# CuBiAsCl (R3m): adjusting pressure to reach a required density

At which pressure does the density of CuBiAsCl (R3m) reach 6.033 g/cm³, within 0.030 g/cm³? This is answered by calculations with PBE+D3(BJ) in Quantum ESPRESSO. Calculations are available only at the following settings: 0, 1, 2, 3 and 4 GPa.

The first run, at 0 GPa, gives 5.965 g/cm³.

So far the value is too low. It is known that pressure raises the density. The search therefore moves to 2 GPa, with the result 6.289 g/cm³.

The target lies between the results at 0 GPa and 2 GPa, so the next run is at 1 GPa, between the two. It gives 6.130 g/cm³.

The search ends without a match. Between the neighbouring settings 0 GPa and 1 GPa the result passes the target of 6.033 g/cm³, yet both results lie outside the tolerance. 0 GPa comes closest, at 5.965 g/cm³. Linear interpolation puts the target at about 0.4 GPa.